**Finding a crystal with a chosen minimum direct gap among crystals of space group Imm2**

We look for a minimum direct gap of 0.6 eV, within 0.1 eV, among 10 crystals of space group Imm2. The candidates are calculated one after the other with PBEsol, run in VASP.

For every candidate, the volume per atom is already known from earlier calculations. Here they are.

| candidate | volume per atom (Å³) |
|---|---|
| GaInBN3 | 10.4 |
| Al2InP3 | 21.9 |
| Al2Ga2InP5 | 21.2 |
| Al2GaSbP2 | 23.0 |
| Zn5TeSe4 | 23.5 |
| MgSiO3 | 8.7 |
| MgZnHgTe3 | 31.9 |
| Sc2GaIn2N5 | 11.5 |
| AlGa4In2As7 | 24.2 |
| Cd2PbTe2Se | 35.7 |

Among crystals of space group Imm2, a larger volume per atom has mostly gone with a smaller minimum direct gap in earlier results. This helps us decide which candidate to try.

We begin with GaInBN3. Its minimum direct gap comes out as 1.1 eV. That is too high, so next we pick a crystal with a larger volume per atom: Sc2GaIn2N5, at 11.5 Å³. It gives 1.1 eV. The value is above the target. We therefore choose Al2Ga2InP5, which has a larger volume per atom of 21.2 Å³, and obtain 1.3 eV. This is a setback. Al2Ga2InP5 lands further from the target, contrary to the rule of thumb, which shows that the volume per atom is not the only factor. We keep searching. We are above the target, so the next crystal should have a larger volume per atom. AlGa4In2As7 fits, with 24.2 Å³, and gives 0.2 eV. The last two results define a straight line. It reaches the target at a volume per atom of roughly 23.1 Å³, so we take Al2GaSbP2, with 23.0 Å³. The result is 0.7 eV. This is within the tolerance of the target, so this crystal is the one we were looking for.